**Matching a target density within crystals that contain aluminium**

Sought is a crystal among 14 crystals that contain aluminium whose density lies within 0.200 g/cm³ of 3.990 g/cm³. Calculations use PBEsol in Quantum ESPRESSO, one candidate after another. The mean atomic mass of each candidate is already known:

```
candidate,mean atomic mass (u)
AlGa7P8 (P3m1),48
Al5GaAs2P4 (Cm),40
AlGaIn2Cd2O8 (R3m),49
AlCoCu (Imma),50
ScAlGaBiO6 (R3),45
GaAlAs2 (P-4m2),62
Al2Ir (P4/mmm),82
Al3Sb2As (P3m1),67
KAlSiO4 (P31c),23
Al2GaAsP2 (P3m1),43
ZrAlNi2 (Heusler),59
AlIn2As3 (P-3m1),80
NbAl2W5 (P-4m2),133
Al3GaO6 (Cm),25
```

Earlier results for crystals that contain aluminium show that those with a higher mean atomic mass mostly have a higher density. This guides the choice of the next candidate.

1. For NbAl2W5, the first candidate, the calculation gives 14.328 g/cm³.
2. The result lies above the target, so Al5GaAs2P4, whose mean atomic mass is lower at 40 u, is tried. It gives 3.127 g/cm³.
3. By a linear estimate from the last two results, the target lies at a mean atomic mass near 47 u. Closest among the rest is AlGa7P8, at 48 u, which gives 3.936 g/cm³.

The search therefore ends here, after three runs, with the crystal that reaches 3.990 g/cm³.